**Setting the formation energy of TiSn3Te4S4 (C2/m) by means of share of Te replaced by Se**

The target is a formation energy of -0.4648 eV/atom for TiSn3Te4S4 (C2/m), with a tolerance of 0.0060 eV/atom. The setting varied is the share of Te replaced by Se. Each run uses PET-OMAD-S in UPET. Calculations are available only at 0, 25, 50, 75 and 100 %.

The first run is at 0 %. It gives -0.4436 eV/atom. The first run used an extreme setting. Its value was too high. Only settings on one side remain. The next run uses 25 %. It gives -0.4681 eV/atom. The tolerance is met. The search took two runs in total.